The goal here is to find, among 11 crystals that contain phosphorus, a crystal with a minimum optical phonon frequency of 107.61 cm⁻¹, within 3.00 cm⁻¹. Each candidate is calculated separately with MACE-MPA-0 in MACE. We start from the bulk modulus of each candidate, which earlier calculations have already provided:

| candidate | bulk modulus (GPa) |
|---|---|
| Al2Ga4SbP5 (Cm) | 79 |
| TaNbMo2P4 (Pmm2) | 220 |
| Ga2AsP (R3m) | 75 |
| AlIn5P6 (Cm) | 73 |
| B5P4N (R3m) | 173 |
| In5Sb3AsP (R3m) | 45 |
| AlInAsP (Pmm2) | 73 |
| In2SbP (P3m1) | 50 |
| AlIn3SbP3 (R3m) | 64 |
| Nb2P3 (P-6m2) | 159 |
| B4PN3 (P-43m) | 222 |

The choice of candidate is guided by earlier results for crystals that contain phosphorus, in which a higher bulk modulus mostly came with a higher minimum optical phonon frequency.

First, we calculate Al2Ga4SbP5. The result is 56.43 cm⁻¹.

Since the result is below the target, we look for a higher bulk modulus. Nb2P3, at 159 GPa, gives 108.61 cm⁻¹.

This result meets the tolerance, so this crystal is the one we wanted.